The aim is to identify, among 12 crystals of space group P4/mmm that contain nitrogen, one with a maximum atomic spin moment of 1.46 μB within 0.07 μB, and to this end the candidates are calculated one at a time with PBEsol in SIESTA. As a starting point, the table below collects the density of states near the Fermi level of each candidate, as obtained in earlier calculations.

```
candidate  DOS within 0.2 eV of the Fermi level (states/eV per atom)
Mn2Co2N                                                         1.26
TiCrCN                                                          0.68
Mn6ZnAgN2                                                       0.83
ZrCrCN                                                          0.45
TiRuCN                                                          0.86
ZrVN2                                                           0.72
TiCrN2                                                          0.37
TaCrN2                                                          0.43
HfCrCN                                                          0.44
HfCrN2                                                          0.33
CrMoN2                                                          0.74
VCrCN                                                           0.84
```

Previous results for crystals of space group P4/mmm that contain nitrogen suggest an opposing trend: where the density of states near the Fermi level is higher, the maximum atomic spin moment is mostly smaller, and the search draws on this. For the first candidate, HfCrN2, the result is 2.67 μB. Because the value exceeds the target, ZrVN2 is tried next, since its density of states near the Fermi level of 0.72 states/eV per atom is higher. It returns 0.90 μB. A linear estimate based on the last two results suggests a density of states near the Fermi level of about 0.60 states/eV per atom. Of the remaining crystals, TiCrCN (0.68 states/eV per atom) lies nearest to this, and its result is 1.46 μB. This is accordingly the crystal that the search set out to find.